The effective electron mass is to be 0.43 mₑ, within 0.02 mₑ, for one of 12 crystals that contain barium. Candidates are calculated singly with r2SCAN, using VASP 6.6.1.

We begin with the band gap of each candidate, known from earlier calculations.

```json
[
  {"candidate": "Ba2SrTi3O9 (Cmmm)", "band gap (eV)": 2.20},
  {"candidate": "BaHfP2O8 (P-3m1)", "band gap (eV)": 5.14},
  {"candidate": "BaSrScSbO6 (R3)", "band gap (eV)": 4.32},
  {"candidate": "Ba2BiAsO6 (Fm-3m)", "band gap (eV)": 2.00},
  {"candidate": "BaHI (P4/nmm)", "band gap (eV)": 3.18},
  {"candidate": "Ba4Y2ScAlSe10 (Cm)", "band gap (eV)": 1.94},
  {"candidate": "BaNaTiBiO6 (F-43m)", "band gap (eV)": 1.15},
  {"candidate": "BaPdS2 (Imma)", "band gap (eV)": 0.45},
  {"candidate": "BaSr2Ti2SnO9 (P3m1)", "band gap (eV)": 2.93},
  {"candidate": "BaHfSb2O8 (P-3m1)", "band gap (eV)": 3.10},
  {"candidate": "BaCaTi2O6 (P4/mmm)", "band gap (eV)": 2.22},
  {"candidate": "BaMgSn2O6 (P4/mmm)", "band gap (eV)": 2.06}
]
```

Among crystals that contain barium, a larger band gap has mostly gone with a larger effective electron mass in earlier results, and we use this to choose.

1. Starting with BaHI, the calculated effective electron mass is 0.49 mₑ.
2. The value is too high. Moving to a smaller band gap, BaSr2Ti2SnO9 (2.93 eV) gives 1.31 mₑ.
3. BaSr2Ti2SnO9 does not follow the rule of thumb: its result lies further from the target. Other factors besides the band gap matter, and we continue. Since the value exceeds the target, we choose a smaller band gap: BaPdS2 (0.45 eV), which gives 0.41 mₑ.

That matches the target within the tolerance, and the search is complete after three runs.